We have 14 arsenic-doped crystals that contain selenium and want one with a substitution energy of 0.59 eV, allowing 0.08 eV. Calculations with PET-OMat-S in UPET are made for one candidate at a time.

Earlier calculations give the following values of change in volume per atom for the candidates.

| candidate | crystal structure | defect | change in volume (%) |
|---|---|---|---|
| Zn3SeS2 | P3m1 | As-doped, cell of 24 atoms | 0.06 |
| Ga2TeSe2 | I4_1md | As-doped, cell of 30 atoms | −0.58 |
| NbCu3Se4 | P-43m | As-doped, cell of 32 atoms | −0.07 |
| Cd4Se3S | P-43m | As-doped, cell of 32 atoms | 0.96 |
| LaCuSeO | P4/nmm | As-doped, cell of 32 atoms | 0.07 |
| CdCu2SnTe2Se2 | Fmm2 | As-doped, cell of 32 atoms | −1.55 |
| MgCdSeS | Pmm2 | As-doped, cell of 32 atoms | 1.30 |
| Sn3TeSe2 | P-3m1 | As-doped, cell of 24 atoms | −1.12 |
| Al4Te2SeS | Pm | As-doped, cell of 32 atoms | 1.26 |
| Sn2SeO3 | R-3m | As-doped, cell of 24 atoms | 0.71 |
| Mg6SeS5 | P3m1 | As-doped, cell of 48 atoms | 0.24 |
| Ge4TeSe2S | R3m | As-doped, cell of 32 atoms | −0.91 |
| Zn2SeS | R3m | As-doped, cell of 28 atoms | 1.41 |
| CaSe | rock salt | As-doped, cell of 32 atoms | 0.03 |

Among arsenic-doped crystals that contain selenium, a larger change in volume per atom has mostly gone together with a higher substitution energy in earlier results, and this guides our choice.

Starting with As-doped Sn2SeO3, we obtain 1.72 eV. Since we are above the target, we choose a crystal with a smaller change in volume per atom. As-doped Ge4TeSe2S, at −0.91 %, gives 0.74 eV. Joining the last two results by a straight line, we expect the target at a change in volume per atom near −1.16 %. The closest remaining candidate is As-doped Sn3TeSe2 (−1.12 %), which gives 0.61 eV. That is close enough to the target of 0.59 eV, so this crystal is our answer.